Which of 11 crystals of three elements has a Debye temperature of 252.9 K, to within 20.0 K? We calculate the Debye temperature for one candidate at a time, using SevenNet-l3i5+D3(BJ) in SevenNet.

The table below lists the mean nearest-neighbour distance of each candidate, taken from earlier calculations.

```
candidate     structure  mean nearest-neighbour distance (Å)
YNiSb      half-Heusler                                 2.72
MgCd4O5             R3m                                 2.14
ScIn3O6             R-3                                 2.11
ScAl3O6              R3                                 1.89
ScAl5N6              R3                                 1.90
ScPdAs     half-Heusler                                 2.65
In2AsP            P-4m2                                 2.59
Sc4InN5            R-3m                                 2.25
GaAlP2             P3m1                                 2.35
Ga3SbO6              R3                                 1.99
Al3InO6              Cm                                 1.83
```

In earlier results for crystals of three elements, the mean nearest-neighbour distance and the Debye temperature mostly move in opposite directions, with a larger mean nearest-neighbour distance going with a lower Debye temperature. This tells us which candidate to pick. We begin with GaAlP2, which gives a Debye temperature of 430.6 K. The result is above the target, so the next candidate should have a larger mean nearest-neighbour distance. We choose In2AsP, with 2.59 Å, and get 258.2 K. This is within the tolerance, so this crystal is the one we were looking for.